For SrRu2O6 (P-31m), which biaxial strain in the (10-10) plane brings the in-plane stress to -1.8 GPa, give or take 0.2 GPa? We find out by running PET-MAD-S 1.6 in UPET. In this set of calculations, runs are possible at -1.6, -0.8, +0.8 and +1.6 % and nowhere in between.

We start at +1.6 % and get 1.8 GPa. The current value is too high. From physics, more stretching needs more tensile stress, so the search moves on to +0.8 %. The result is 0.9 GPa. A straight line through the last two runs reaches the target at about -1.60 %. The nearest available setting is -1.6 %, and it gives -1.9 GPa. That meets the target, so we stop after three runs.